This search covers 9 crystals that contain nitrogen and looks for an effective hole mass of 0.332 mₑ within 0.010 mₑ, using WC as implemented in FLEUR for one candidate after another. The atomic positions and cell shapes used here were obtained earlier with PBE. From earlier calculations we already know the band gap of every candidate. Here they are:

| candidate | band gap (eV) |
|---|---|
| AlN (wurtzite) | 3.98 |
| B2PN (P3m1) | 0.33 |
| Y2ScGaN4 (R-3m) | 0.56 |
| YScAlInN4 (Pmm2) | 1.34 |
| Y2ScInN4 (R-3m) | 0.80 |
| Y2ScInN4 (I4/mmm) | 0.44 |
| YGaN2 (I4_1/amd) | 1.58 |
| ScAl2GaN4 (P3m1) | 2.73 |
| ZnSiN2 (R-3m) | 2.09 |

A useful guide for crystals that contain nitrogen: in earlier results, a larger band gap mostly came with a larger effective hole mass. We choose candidates with this in mind.

We start with Y2ScGaN4, which gives 0.549 mₑ.

Too high. The next candidate is B2PN, with a smaller band gap of 0.33 eV, and it gives 0.326 mₑ.

The result lies within the tolerance, so this crystal is the one we wanted.